PBEsol calculations in VASP locate the biaxial strain in the (001) plane that gives VWC2 (Pmm2) a mean nearest-neighbour distance of 2.105 Å, within 0.003 Å. The available runs cover -4.5, -3, -1.5 and 0 % and no settings in between.

A first calculation at 0 % returns 2.137 Å.

The current result is too high, and stretching a crystal usually moves its atoms apart. The search therefore tries −1.5 % next and obtains 2.122 Å.

From the last two runs, a linear estimate gives about −3.2 %. The closest setting is −3 %, and it gives 2.103 Å.

This meets the target: −3 % gives 2.103 Å, after three runs.

The table below gives the full sequence of runs, in the order in which we made them.

| strain (%) | mean nearest-neighbour distance (Å) |
|---|---|
| 0 | 2.137 |
| −1.5 | 2.122 |
| −3 | 2.103 |